### Screening crystals of space group P-1 for a crystal with a given density

We search 10 crystals of space group P-1 for a density of 4.17 g/cm³, within 0.10 g/cm³, running PBE in VASP 6.6.1 for one candidate at a time. Here are the candidates with their known mean atomic masses:

\begin{tabular}{lr}
\hline
candidate & mean atomic mass (u) \\
\hline
SiGeS4O12 & 23.4 \\
Nb4AgBiO12 & 48.9 \\
ZrHfTi2O8 & 41.1 \\
Li2BiAsF12 & 32.9 \\
Mg10ZnCdO12 & 25.5 \\
LaYN2 & 64.0 \\
HfSiSn2O8 & 47.7 \\
Li2BiSbF12 & 35.8 \\
ZrHf2TiO8 & 52.0 \\
Li2BiPF12 & 30.1 \\
\hline
\end{tabular}

We choose candidates with one rule in mind: in earlier results for crystals of space group P-1, those with a higher mean atomic mass mostly had a higher density. Candidate one: HfSiSn2O8. Result: 7.56 g/cm³. The value is above the target. A lower mean atomic mass is therefore sought, and SiGeS4O12 (23.4 u) is calculated next, giving 2.94 g/cm³. Drawing a straight line through the two latest results gives a mean atomic mass of about 29.9 u. We take Li2BiPF12, at 30.1 u the closest of those left, and get 3.73 g/cm³. The linear estimate from the last two results points to a mean atomic mass near 33.8 u. The nearest remaining crystal is Li2BiAsF12 (32.9 u), which gives 3.93 g/cm³. A linear estimate based on the last two results gives a mean atomic mass of about 36.3 u. The closest remaining candidate, Li2BiSbF12 with 35.8 u, gives 4.09 g/cm³. This crystal meets the target, and the search ends after five runs.